Searching among films that contain titanium for a given density of states near the Fermi level

We search 13 films that contain titanium for a density of states near the Fermi level of 0.97 states/eV per atom, within 0.02 states/eV per atom, calculating one candidate at a time with PBE in the unnamed plane-wave code.

For reference, the table lists the mean nearest-neighbour distance of each candidate, taken from earlier calculations.

```
candidate	crystal structure	film	mean nearest-neighbour distance (Å)
ZrHfTiN3(010)	Imm2	6.7 Å	2.163
TiAl(110)	P4/mmm	12.0 Å	2.799
TiSe(001)	Pnma	6.3 Å	2.560
TiCo6Ge6(10-11)	P6/mmm	11.4 Å	2.402
Hf3TiC2N2(110)	P4mm	4.5 Å	2.154
TiZn2Ni2Au(110)	P4mm	8.4 Å	2.507
HfTiSi2(010)	Pmc2_1	10.3 Å	2.517
HfTi3CN3(11-20)	R3m	6.2 Å	2.024
Ti2AlPt(110)	–	8 Å, Pt at the surface	2.687
HfTiSi4(001)	C2/m	7.2 Å	2.493
HfTiSi2Ge2(110)	F222	8.7 Å	2.590
Zr3TiN2(010)	Amm2	7.7 Å	2.170
TiNbSiGe(010)	Cm	5.4 Å	2.498
```

For films that contain titanium, earlier results indicate that the mean nearest-neighbour distance and the density of states near the Fermi level mostly rise together, with a larger mean nearest-neighbour distance going with a higher density of states near the Fermi level. We let this guide the search. HfTi3CN3(11-20) is calculated first, and its density of states near the Fermi level is 0.53 states/eV per atom. That is too low, so the next candidate should have a larger mean nearest-neighbour distance: TiCo6Ge6(10-11), with 2.402 Å, which gives 0.74 states/eV per atom. The result is too low, so we pick TiSe(001), which has a larger mean nearest-neighbour distance of 2.560 Å. Its calculation gives 0.96 states/eV per atom. We have therefore found the crystal in question and can stop here.